For NbAl3 (I4/mmm), the task is to tune the pressure until the volume per atom is 15.2 Å³, within 0.1 Å³. Each setting is calculated with PBEsol in the unnamed plane-wave code. Only the settings 0, 5, 10 and 15 GPa are available for runs.

The first run, at 0 GPa, gives 15.7 Å³. Our current value was too high. Physics helps here: pressure lowers the volume per atom. That fixes the side of the next setting, 5 GPa, and the run there gave 15.1 Å³. This lies close enough to the target value of 15.2 Å³, so no further runs are needed.